The question was at which strain along [0001] under uniaxial stress the transverse strain of Ga2O3 (R-3c) came to -0.435 %, within 0.050 %. This was answered by PBEsol calculations in VASP 6.6.1. Settings available for the runs: -2, -1, +1 and +2 %. Nothing in between could be run.

The series began at -1 %, with a result of 0.237 %. The value so far was too high. Since a crystal that is stretched in one direction usually shrinks across it, the next run used +1 %, on the side this pointed to, and gave -0.228 %.

A linear estimate placed the target at about +1.9 %. The run was made at +2 % instead, as the nearest possible setting, and gave -0.450 %. This result was close enough to the target of -0.435 %, within the tolerance, and the search was finished.